We run Quantum ESPRESSO with PBEsol at several values of the biaxial strain in the (0001) plane until the band gap of AlGa2N3 (P3m1) lies within 0.005 eV of 2.307 eV. The setup permits runs at -1.5, -0.75, 0, +0.75 and +1.5 %. No intermediate or further settings enter the calculation.

We start at 0 % and obtain 2.342 eV. Too high. A single run gives no direction, so we add a run at -0.75 %, which yields 2.366 eV. From a linear estimate through the last two points, the target lies at about +1.09 %. At the nearest setting, +0.75 %, we find 2.310 eV. That meets the tolerance, so no further run is needed.

The table that follows gives the complete list of runs, ordered as we perform them.

```
strain (%),band gap (eV)
0,2.342
-0.75,2.366
0.75,2.310
```